### The pressure at which La2TiCoO6 (Fm-3m) reaches a target lattice parameter a

This section records a search for the pressure that brings the lattice parameter a of La2TiCoO6 (Fm-3m) to 7.85 Å, with a tolerance of 0.01 Å. All runs use MACE-MPA-0 in MACE 0.3.16. Calculations are available only at the following settings: 0, 4, 8 and 16 GPa.

Starting at 0 GPa, the result is 7.90 Å.
Because pressure usually shortens the lattice parameters, a value that is too high points the search towards 8 GPa, where the result is 7.79 Å.
On a straight line through the two latest runs, the target falls at about 3.6 GPa. At 4 GPa, the nearest setting, the value is 7.85 Å.
This value is acceptable, being within the tolerance, and the search concludes with three runs in all.